Using rev-vdW-DF2 in CP2K, we compute the minimum direct gap of 11 crystals of space group P-6m2 one by one until a candidate reaches 0.46 eV within 0.09 eV. The following table collects the formation energy of each candidate as obtained in earlier calculations.

```
candidate  formation energy (eV/atom)
SiPbC2                           1.59
Ga2SeS                          -0.67
Ca3Te2Se                        -1.77
In2SeS                          -0.57
BaLiBi                          -0.82
BaLiAs                          -0.98
CaScH2N                         -0.53
Al2SeS                          -0.91
BN                              -1.38
WMo3S8                          -1.04
BaLiSb                          -0.94
```

The choice of candidates follows a trend seen in earlier results for crystals of space group P-6m2. In these, a higher formation energy usually comes with a smaller minimum direct gap.

For Al2SeS, the first candidate, the calculation gives 2.13 eV. The result lies above the target, which points to CaScH2N with its higher formation energy of -0.53 eV/atom. It yields 0.59 eV. To bring the value down, we move to SiPbC2, which has a higher formation energy (1.59 eV/atom). Its result is 0.46 eV. The crystal thus meets the target of 0.46 eV, and no further candidate is needed.